## Searching crystals that contain tungsten for a target formation energy

Target: a formation energy of −2.3497 eV/atom, within 0.0800 eV/atom. Candidates: 12 crystals that contain tungsten. Method: LDA in SIESTA 5.4.2, one candidate per run.

The table lists the mean nearest-neighbour distance for each candidate, taken from earlier calculations.

```
candidate         mean nearest-neighbour distance (Å)
WMoO6 (P4/nmm)                                   1.82
WS3 (ReO3 type)                                  2.31
TiWN (R3m)                                       2.07
NbWI2N2 (Cm)                                     2.30
Au5W3 (Im-3m)                                    2.77
TaNbWMoAs8 (Cm)                                  2.57
TaWS4 (Cm)                                       2.41
TaW2MoSi8 (P2/m)                                 2.60
WGeO4 (P4/mmm)                                   2.08
WSi (Cmmm)                                       2.53
WSnSe4 (P-6m2)                                   2.65
WMoSi4 (P4/mmm)                                  2.58
```

Within crystals that contain tungsten, earlier results indicate that the formation energy is mostly higher where the mean nearest-neighbour distance is larger. This guides which candidate comes next.

The search starts with WSi, which gives 0.1249 eV/atom. Too high, so the search moves to a smaller mean nearest-neighbour distance and takes WMoO6 (1.82 Å), which yields −2.3993 eV/atom. This crystal fits the target, and no further candidates are needed.